The maximum zone-centre vibration frequency of BP (zinc blende) should come to 827 cm⁻¹, within 10 cm⁻¹. Calculations in CP2K with PBE+D4 show at which share of P replaced by Sb this happens. Runs are possible only at 0, 25, 50, 75 and 100 %.

A run at 50 % opens the search with 734 cm⁻¹. The value lies below the target, and a single point gives no direction. We therefore try 100 % and get 637 cm⁻¹. A straight line through the last two runs reaches the target near 2 %. The nearest available setting is 0 %, which gives 831 cm⁻¹. With this result inside the tolerance, the search ends. It takes three runs in all.